The aim is to find the pressure at which MgH2 (rutile) has a density of 1.591 g/cm³ within 0.009 g/cm³, using PBEsol calculations in VASP 6.6.1. Runs are available only at 0, 2.5, 5 and 7.5 GPa.

Run 1 at 2.5 GPa: 1.524 g/cm³. The last result is too low. Given that pressure raises the density, the search continues with 5 GPa. The result there is 1.585 g/cm³. The value falls inside the tolerance, and the search ends here.